The biaxial strain in the (010) plane is varied until the volume per atom of ZnCdSeS (Cm) equals 23.91 Å³ to within 0.07 Å³. Each run is a calculation with PET-MAD-S 1.6+D3(BJ) in UPET 0.3.1. Runs can be carried out at -3, -1.5, 0, +1.5 and +3 % only.

The first run, at 0 %, gives 23.56 Å³. The present value is too low. As stretching a crystal usually gives it more volume, the appropriate next setting is +3 %. The calculation at this setting gives 24.32 Å³. Fitting a straight line to the two most recent runs gives an estimate of about +1.4 %. The nearest setting that can be used is +1.5 %, where the result is 23.92 Å³. The result matches the target within the tolerance, and the workflow stops after three runs.